Among 13 crystals that contain zirconium, which one has a band gap of 5.27 eV, within 0.20 eV? I find out with SCAN calculations in VASP 6.6.1, one crystal at a time. Before these calculations, I relaxed the crystal structures with a different method, PBEsol. For each candidate I already have the mean atomic mass, shown in the table below.

| candidate | structure | mean atomic mass (u) |
|---|---|---|
| Zr2SiGeO8 | Pm | 34.26 |
| ZrHfW2Mo2 | Imm2 | 138.22 |
| ZrGeO4 | P-4m2 | 37.98 |
| Zr2HfTiO8 | Amm2 | 44.73 |
| Zr2HfSnO8 | Amm2 | 50.64 |
| ZrSiO4 | F-43m | 30.55 |
| ZrHfNi4Si4 | Cmmm | 61.68 |
| Zr3Sn3N8 | Imm2 | 52.99 |
| ZrRuPb2O6 | Fm-3m | 70.27 |
| Zr3HfN4 | P-6m2 | 63.52 |
| ZrMoC2 | P-6m2 | 52.80 |
| Ba2ZrSnO6 | I4/m | 58.06 |
| BaSrZr2O6 | P4/mmm | 50.34 |

Among crystals that contain zirconium, earlier results show that a higher mean atomic mass mostly comes with a smaller band gap. So I use the mean atomic mass to decide which candidate to try.

1. For ZrHfW2Mo2, the first candidate, I get a band gap of 0.00 eV.
2. Since the value is too low, I move to Zr3HfN4, whose mean atomic mass is lower at 63.52 u. The result is 0.00 eV.
3. I need a higher value, so I go to a crystal with a lower mean atomic mass. For Zr2SiGeO8, with 34.26 u, I get 2.89 eV.
4. Too low. The next candidate should have a lower mean atomic mass, so I pick ZrSiO4 (30.55 u), which gives 5.38 eV.

This is the crystal I was looking for, so the search ends after four runs.